Dependence of the mean nearest-neighbour distance of Hf3Al3C5 (P6_3/mmc) on the biaxial strain in the (10-10) plane

This section determines the biaxial strain in the (10-10) plane that brings the mean nearest-neighbour distance of Hf3Al3C5 (P6_3/mmc) to 2.1226 Å, to within 0.0010 Å, using r2SCAN as implemented in VASP. Calculations are available only at the settings -1, 0, +1 and +2 %.

Starting at -1 %, the calculation produces 2.1097 Å. At this stage the value was too low. It is known that stretching a crystal usually moves its atoms apart. The search therefore turned to 0 %, and the result was 2.1229 Å. This meets the target of 2.1226 Å within the tolerance, and the search concludes after two runs. An interpolation between the calculated points places the exact value of 2.1226 Å at roughly -0.02 %.